Task: find, among 10 crystals that contain lead, a crystal whose formation energy is -2.70 eV/atom (tolerance 0.10 eV/atom). Method: MACE-MPA-0, program: MACE, one candidate per run.

The following table lists the mean nearest-neighbour distance of each candidate, known from earlier calculations.

| candidate | mean nearest-neighbour distance (Å) |
|---|---|
| SrNb2PbO6 (Fm-3m) | 2.22 |
| HfNbPb2O6 (P4/mmm) | 2.23 |
| ZnSiPb (P6_3/mmc) | 2.95 |
| Pb7Se5S2 (R-3m) | 3.07 |
| BaSr2Sn4PbO12 (I4/mmm) | 2.22 |
| Hg6PbTe7 (R3m) | 2.91 |
| Ba2HfPbO6 (Fm-3m) | 2.28 |
| YPbPTe (P4/mmm) | 3.07 |
| BaTi2PbO6 (Pm) | 2.02 |
| TiRuPb2O6 (I4/m) | 2.13 |

The choice is guided by earlier results for crystals that contain lead: in these, a larger mean nearest-neighbour distance mostly comes with a higher formation energy.

The first candidate is Pb7Se5S2. Its formation energy comes out at -0.57 eV/atom.

To lower the result, Ba2HfPbO6 is taken next, with a smaller mean nearest-neighbour distance of 2.28 Å. It gives -2.69 eV/atom.

The result is within the tolerance, so this is the crystal that was looked for.